### Screening films that contain silicon for a target ionisation energy

Among 9 films that contain silicon, I looked for one with an ionisation energy of 7.97 eV within 0.10 eV, calculating the ionisation energy with PBE+D3 in CP2K 2026.2 for one candidate at a time. For the geometries, I used structures relaxed beforehand with a different method, PBEsol. The following table gives the previously calculated band gap for each candidate.

```json
[
  {"candidate": "SiGeO4(010)", "crystal structure": "Cmmm", "film": "6.1 Å", "band gap (eV)": 2.51},
  {"candidate": "Ge2SiN4(010)", "crystal structure": "P2_1/m", "film": "7.6 Å", "band gap (eV)": 1.03},
  {"candidate": "SiO2(100)", "crystal structure": "I4_1/amd", "film": "5.3 Å", "band gap (eV)": 3.97},
  {"candidate": "SiGe2Sn(010)", "crystal structure": "Fmm2", "film": "9.9 Å, H-capped", "band gap (eV)": 0.60},
  {"candidate": "Si6As2N4O3(010)", "crystal structure": "–", "film": "8 Å, As at the surface", "band gap (eV)": 0.78},
  {"candidate": "Si2As2O(010)", "crystal structure": "Cmc2_1", "film": "12.6 Å", "band gap (eV)": 0.54},
  {"candidate": "SnSiO4(110)", "crystal structure": "C222_1", "film": "5.1 Å", "band gap (eV)": 2.64},
  {"candidate": "Si3GeSn2(11-20)", "crystal structure": "P3m1", "film": "6.2 Å, H-capped", "band gap (eV)": 1.49},
  {"candidate": "MgSiO3(001)", "crystal structure": "C2/c", "film": "4.9 Å", "band gap (eV)": 3.32}
]
```

I chose candidates using a trend seen in earlier results for films that contain silicon: those with a larger band gap mostly also have a higher ionisation energy.

The search opened with Ge2SiN4(010), which yielded 5.91 eV. That is too low. Moving to a larger band gap, I calculated SnSiO4(110), whose band gap is 2.64 eV, and found 8.48 eV. A linear estimate from the last two results places the target near a band gap of 2.32 eV. The nearest remaining candidate is SiGeO4(010), with 2.51 eV, which gave 7.92 eV. The crystal thus meets the criterion, and the search was complete after three runs.